### Search among crystals that contain hafnium for a given density

The task is to find, among 16 crystals that contain hafnium, one with a density of 8.183 g/cm³ to within 0.400 g/cm³. Candidates are calculated one by one with PBE in the unnamed code.

Each candidate's mean atomic mass, known beforehand, is given in the table below.

| candidate | mean atomic mass (u) |
|---|---|
| Hf5C3 (Im-3m) | 116.1 |
| HfBr2 (fluorite) | 112.8 |
| CaHfH6 (Fm-3m) | 28.1 |
| Hf2SnO6 (P-3m1) | 63.5 |
| HfC (NiAs type) | 95.3 |
| CaHfS2 (P4/mmm) | 70.7 |
| HfSi2 (Imma) | 78.2 |
| Hf3F2 (P6/mmm) | 114.7 |
| Cs3Sc2Hf (P6/mmm) | 111.2 |
| Zr3HfS8 (P2/m) | 59.1 |
| HfC (R-3m) | 95.3 |
| HfSi2O6 (C222) | 36.7 |
| ZrHfSe3 (R-3) | 101.3 |
| KHf3 (Cu3Au type) | 143.6 |
| HfC (Pnma) | 95.3 |
| HfTa (Cmcm) | 179.7 |

Within crystals that contain hafnium, earlier work shows that a higher density is mostly found together with a higher mean atomic mass, and candidates are chosen accordingly. The first candidate is HfSi2O6, with a density of 3.535 g/cm³. The value lies below the target, so HfSi2, whose mean atomic mass of 78.2 u is higher, is calculated next, giving 7.998 g/cm³. With the target of 8.183 g/cm³ met within the tolerance, the search ends here, after two runs, with this crystal.